The lattice parameter c of WC (WC type) should come to 2.8480 Å, within 0.0010 Å. Runs with PBE in Quantum ESPRESSO search for the pressure that gives it. The only available settings are 0, 4, 8 and 12 GPa.

Starting at 12 GPa gives 2.8251 Å. Because pressure usually shortens the lattice parameters, a value that is too low points to 4 GPa as the next setting. It gives 2.8400 Å. A straight line through the two latest runs hits the target at about −0.3 GPa. At 0 GPa, the nearest available setting, the result is 2.8480 Å. This meets the target of 2.8480 Å within tolerance, and no further runs are needed.